SnSe2 (CdI2 type): choosing the pressure to reach a target lattice parameter c

The target is a lattice parameter c of 5.67 Å for SnSe2 (CdI2 type), with a tolerance of 0.02 Å. We vary the pressure and calculate each setting with LDA in GPAW. We can run the calculation at 0, 1, 2 and 4 GPa, and at no other setting.

A first run at 0 GPa yields 5.88 Å.

The result so far is too high, and pressure usually shortens the lattice parameters. On that basis the search continues with 2 GPa, which returns 5.68 Å.

That is close enough to the target of 5.67 Å, and the search stops after two runs.